Target maximum zone-centre phonon frequency without LO shift in crystals that contain arsenic

Which of 9 crystals that contain arsenic has a maximum zone-centre phonon frequency without LO shift of 376 cm⁻¹, within 8 cm⁻¹? We calculate the maximum zone-centre phonon frequency without LO shift for one candidate at a time with PET-MAD-S 1.6 in UPET. The following table gives the known mean nearest-neighbour distance of the candidates. All values are from earlier calculations.

| candidate | mean nearest-neighbour distance (Å) |
|---|---|
| Al4SbAs3 (P-43m) | 2.50 |
| TaNbBiAs (Cm) | 2.67 |
| CuAsS2 (Pnma) | 2.24 |
| Al3In2As3P2 (R3m) | 2.46 |
| Lu4AsPSe3 (P-6m2) | 2.76 |
| InAs (rock salt) | 2.84 |
| Zr2SiAs (Pmn2_1) | 2.72 |
| Cs2AgAsCl6 (Fm-3m) | 2.77 |
| PdPtSbAs (P3m1) | 2.67 |

In earlier results for crystals that contain arsenic, the mean nearest-neighbour distance and the maximum zone-centre phonon frequency without LO shift mostly move in opposite directions. A larger mean nearest-neighbour distance points to a lower maximum zone-centre phonon frequency without LO shift. This guides the search. The search begins with Cs2AgAsCl6, which gives 276 cm⁻¹. Too low. We pick a candidate with a smaller mean nearest-neighbour distance, TaNbBiAs (2.67 Å). The result is 266 cm⁻¹. The result for TaNbBiAs does not follow the rule of thumb. So mean nearest-neighbour distance does not explain everything. The search continues. Since the value is too low, we choose Al4SbAs3, whose mean nearest-neighbour distance is smaller at 2.50 Å. Its result is 379 cm⁻¹. This crystal is the match. The search took three runs.